Among 9 crystals of space group R3m, we looked for one with a formation energy of -1.86 eV/atom, allowing 0.01 eV/atom, and evaluated the candidates one by one with WC in SIESTA 5.4.2.

From earlier calculations, the candidates have the following values of volume per atom.

<table>
<tr><th>candidate</th><th>volume per atom (Å³)</th></tr>
<tr><td>AlIn3N4</td><td>14.4</td></tr>
<tr><td>AlIn3As4</td><td>27.2</td></tr>
<tr><td>AlIn3P4</td><td>24.4</td></tr>
<tr><td>Cd3Hg2Te5</td><td>34.6</td></tr>
<tr><td>Zr2HfNb2N5</td><td>11.3</td></tr>
<tr><td>AlInAs2</td><td>25.9</td></tr>
<tr><td>TaSiGeC</td><td>16.6</td></tr>
<tr><td>ZnAlSbSe</td><td>26.6</td></tr>
<tr><td>AlIn3Sb4</td><td>33.7</td></tr>
</table>

For crystals of space group R3m, earlier results show a higher formation energy mostly where the volume per atom is larger, so this trend guides the search.

1. The first candidate is Cd3Hg2Te5, whose formation energy comes out as -0.25 eV/atom.
2. The result exceeds the target, so the next choice was Zr2HfNb2N5, with its smaller volume per atom of 11.3 Å³. It gives -1.86 eV/atom.

The target, -1.86 eV/atom, is thus matched within the tolerance, and the search ends with this crystal after two runs.